Which of 11 crystals that contain niobium has a formation energy of -3.204 eV/atom, within 0.100 eV/atom? The formation energy is calculated with PBE in GPAW 26.7.0, one candidate at a time. The table below gives the mean nearest-neighbour distance of every candidate. These values come from earlier calculations.

| candidate | mean nearest-neighbour distance (Å) |
|---|---|
| NbVW2Si4Ge4 (Pmma) | 2.6378 |
| NbAlRu2 (Heusler) | 2.6770 |
| NbCoRuMo (Pmmm) | 2.7017 |
| TiTa2NbSi8 (C222) | 2.5544 |
| TiNbWN3 (Imm2) | 2.1263 |
| NbO2 (rutile) | 2.0268 |
| Sr2HfNbO6 (P4/mmm) | 2.2113 |
| LaYNb2O8 (I-4) | 1.9635 |
| TaNbCN (Cm) | 2.2414 |
| Zr2TiNbSi4 (Pm) | 2.5498 |
| ScNbB4 (Pmmm) | 2.0152 |

Earlier work on crystals that contain niobium shows a trend. A larger mean nearest-neighbour distance mostly comes with a higher formation energy. The next candidate is chosen with this in mind.

1. The first candidate is Zr2TiNbSi4. Its formation energy comes out at -0.806 eV/atom.
2. The result is too high. We turn to a smaller mean nearest-neighbour distance and choose LaYNb2O8 (1.9635 Å). It yields -3.174 eV/atom.

LaYNb2O8 meets the target with -3.174 eV/atom. This took two runs.